The biaxial strain in the (100) plane is sought at which ScAlN2 (P-4m2) has a maximum zone-centre phonon frequency without LO shift of 643.4 cm⁻¹, within 0.8 cm⁻¹, using calculations with PBEsol in VASP. Runs could be performed at -0.75, 0, +0.75 and +1.5 % and at no other settings.

The initial run at −0.75 % yields 659.2 cm⁻¹.

The value from the first run, made at an extreme setting, exceeds the target. With the search thus confined to one side, 0 % follows and gives 652.6 cm⁻¹.

By a linear estimate from the last two runs, the target lies at about +1.05 %. The nearest setting, +0.75 %, yields 648.5 cm⁻¹.

Drawn through the last two runs, a straight line meets the target at about +1.68 %. The next run is at +1.5 %, the nearest setting, and gives 643.1 cm⁻¹.

The search thus ends after four runs, the target of 643.4 cm⁻¹ being met within the tolerance.